Calculations with PBEsol, performed in ABINIT, are used to determine the pressure at which the volume per atom of Y (hcp) equals 29.49 Å³ to within 0.20 Å³. Within this study, a crystal can be evaluated at 0, 1.5, 3, 4.5 and 6 GPa only.

A first calculation is made at 0 GPa and returns 31.39 Å³. The result up to this point is too high. Given that pressure lowers the volume per atom, the setting 3 GPa is examined next. It gives 29.38 Å³. This value satisfies the tolerance, and the search therefore ends.